Setting the volume per atom of ScAl2InN4 (P3m1) by adjusting the biaxial strain in the (10-10) plane

Target: a volume per atom of 13.057 Å³ for ScAl2InN4 (P3m1), within 0.020 Å³. The biaxial strain in the (10-10) plane is varied in rVV10 runs with the unnamed code. Runs are possible only at -1, 0, +1 and +2 %.

The first run, at +1 %, gives 13.210 Å³. Because stretching a crystal usually gives it more volume, a value that is too high points to -1 % as the next setting. It gives 12.893 Å³. The linear estimate from the last two runs is about 0.0 %, so the next run is at 0 %, the nearest setting: 13.050 Å³. This meets the target of 13.057 Å³ within tolerance, and no further runs are needed.